At which biaxial strain in the (010) plane does the density of Mg2Zn3O5 (Imm2) come to 4.311 g/cm³, within 0.010 g/cm³? I settle this with MACE-MPA-0 calculations in MACE 0.3.16. The set of settings I can compute is fixed to 0, +1.2, +2.4 and +3.6 %, and no other setting can be checked.

My first calculation is at 0 %, with a result of 4.374 g/cm³. So far the value is too high. It is known that stretching a crystal usually lowers its density. I therefore choose +1.2 % as the next setting and obtain 4.313 g/cm³. With this the target is met, and I close the search after two runs.